## Crystals that contain tantalum: screening for a target shear modulus

Among 10 crystals that contain tantalum, we look for a shear modulus of 150 GPa within 4 GPa, running PET-OMat-S calculations in UPET for one candidate at a time.

Earlier calculations provide the formation energy of each candidate, listed below.

| candidate | formation energy (eV/atom) |
|---|---|
| Ta3MoN2 (P3m1) | -0.6678 |
| TiTaSi4 (F222) | -0.5171 |
| HfTaNb2N4 (P4mm) | -1.1749 |
| HfTaSi (Pnma) | -0.6845 |
| ZrTaNbN3 (Amm2) | -1.3193 |
| Ta3AlRu2 (P4/mmm) | -0.2475 |
| TaNbSi2 (P4/mmm) | -0.1355 |
| TaRe2 (I4/mmm) | -0.1024 |
| Ta4AsP3 (C2) | -0.8110 |
| TaCu (WC type) | 0.2476 |

Earlier results for crystals that contain tantalum show that those with a higher formation energy mostly have a lower shear modulus, and this guides the choice.

Our first calculation, for TiTaSi4, yields a shear modulus of 116 GPa.

The last value lies below the target, so the next candidate needs a lower formation energy. We choose Ta4AsP3 (-0.8110 eV/atom), which gives 110 GPa.

Ta4AsP3 does not follow the rule of thumb: its result moves away from the target. Other factors besides formation energy play a part, and we keep searching. We are below the target and move to a lower formation energy: ZrTaNbN3, at -1.3193 eV/atom, yields 152 GPa.

The result for ZrTaNbN3, 152 GPa, meets the target of 150 GPa, so we stop here.